The biaxial strain in its plane required for a chosen minimum direct gap in PbCl2 (single layer)

The minimum direct gap of PbCl2 (single layer) depends on the biaxial strain in its plane. We seek the setting that gives 5.96 eV, within 0.01 eV, using calculations with GLLB-SC in GPAW. The structures on which these results rest had been relaxed with PBEsol beforehand. The admissible settings for a run are 0, +1.5, +3 and +4.5 %. No other values can be treated.

Starting at +1.5 %, we obtain 6.00 eV.

This is too high. With a single run the direction is not yet known, so a second run is made at +4.5 %. It gives 6.09 eV.

Drawing a straight line through the two most recent points, we expect the target at roughly +0.2 %. The closest setting we can use is 0 %. It gives 5.97 eV.

At 0 % we obtain 5.97 eV, which is within the required tolerance of the target. This concludes the search after three runs.